At which thickness of a film with (001) faces does the density of states near the Fermi level of VNi2 (Immm) reach 1.11 states/eV per atom, within 0.04 states/eV per atom? Calculations with PBE in SIESTA 5.4.2 are used to answer this question. The crystal structures used here had previously been relaxed with PBEsol. Within this study, a crystal can be computed at 3.8, 7.5, 11.3 and 15 Å only.

A first calculation at 7.5 Å yields 1.40 states/eV per atom.

The value exceeds the target. Since one point alone gives no direction, a further run follows at 3.8 Å, yielding 2.02 states/eV per atom.

The step took the value further from the target, so 11.3 Å, on the opposite side, is tried next. It returns 1.20 states/eV per atom.

Since the value is approaching the target but has not reached it, the following run is at 15 Å. It returns 1.09 states/eV per atom.

With this result inside the tolerance, the search is complete after four runs.